Here the question is which crystal among 9 crystals of three elements reaches a maximum zone-centre phonon frequency without LO shift of 386 cm⁻¹, within 20 cm⁻¹. We calculate the maximum zone-centre phonon frequency without LO shift candidate by candidate with optB88-vdW in CP2K. For each candidate we already know the mean atomic mass, as listed below.

\begin{tabular}{lr}
\hline
candidate & mean atomic mass (u) \\
\hline
ZnGeN2 (R3m) & 41.5 \\
GePb2C (P-4m2) & 124.8 \\
KInSe2 (P-4m2) & 78.0 \\
Hf2SnS6 (C2/m) & 74.2 \\
KNbO3 (R3m) & 36.0 \\
TaWAs2 (Pmm2) & 128.7 \\
CaPCl (I4mm) & 35.5 \\
SnSeS (P-3m1) & 76.6 \\
Ti3AuC (Pm-3m) & 70.5 \\
\hline
\end{tabular}

For crystals of three elements, earlier results suggest that a higher mean atomic mass mostly goes with a lower maximum zone-centre phonon frequency without LO shift. This trend helps us decide which candidate to try next.

1. As a first candidate we take Ti3AuC, which gives 673 cm⁻¹.
2. Too high. A crystal with a higher mean atomic mass should bring us closer, so we try GePb2C with 124.8 u, which gives 397 cm⁻¹.

This is the crystal we wanted, found after two runs.